## Finding a suitable formation energy among crystals that contain scandium

I wanted to find out which of 13 crystals that contain scandium had a formation energy of −1.444 eV/atom, within 0.100 eV/atom. The candidates were calculated one at a time with r2SCAN in the unnamed plane-wave code.

The following table gives the volume per atom of the candidates, which had been calculated earlier.

```
candidate,structure,volume per atom (Å³)
Sc2Al2InN5,C2/m,10.5
YSc2N3,P-3m1,12.5
ScInN2,P4/mmm,12.0
YSc5N6,C2/m,12.0
Sc2AlCo,P4/mmm,17.7
YScGa2O6,R3,11.2
ScGa2InSe6,Imm2,25.2
YSc3Ga2N6,P3m1,11.2
ScAlGa2O6,R3,9.8
Sc3GaN4,P-43m,13.7
ScAlO3,Cm,10.7
ScRuGe2,Heusler,15.8
Sc2GeTe,R-3m,23.4
```

For crystals that contain scandium, earlier results had shown that a larger volume per atom mostly went with a higher formation energy. The next candidate was chosen with this in mind.

1. The search began with Sc2GeTe. Its formation energy came out as −1.203 eV/atom.
2. Since the result was above the target, I moved to a smaller volume per atom and took Sc2AlCo (17.7 Å³). This gave −0.458 eV/atom.
3. The result for Sc2AlCo moved away from the target, against the rule of thumb, which showed that the volume per atom was not all that mattered. The search continued. Since the result was above the target, I moved to a smaller volume per atom and took YSc2N3 (12.5 Å³). This gave −2.071 eV/atom.
4. A linear estimate from the last two results placed the target at a volume per atom of about 14.5 Å³. The nearest candidate left was Sc3GaN4 (13.7 Å³), which gave −1.484 eV/atom.

This matched the target of −1.444 eV/atom, and the search was stopped.